Using VASP with PBE, we calculate the refractive index of 8 crystals of space group F-43m that contain chlorine, one at a time, until one reaches 1.64 within 0.01.

The table below lists the band gap for every candidate, taken from earlier calculations.

| candidate | band gap (eV) |
|---|---|
| CsRbTiCl6 | 2.2 |
| CsClO4 | 5.3 |
| CsRbSnCl6 | 2.6 |
| CsRbZrCl6 | 3.7 |
| CsRbHfCl6 | 4.2 |
| RbKHfCl6 | 4.1 |
| TlClO4 | 4.6 |
| CsKAgSbCl6 | 1.3 |

Earlier results for crystals of space group F-43m that contain chlorine show that those with a larger band gap mostly have a lower refractive index, which guides our choice among them.

The first result, for CsKAgSbCl6, is 2.07.

The result is above the target. Next is TlClO4, with a larger band gap of 4.6 eV, giving 1.59.

Fitting a straight line to the last two results gives a band gap near 4.3 eV. Running CsRbHfCl6, at 4.2 eV, yields 1.65.

The search ends here, since this crystal is the one that matches 1.64.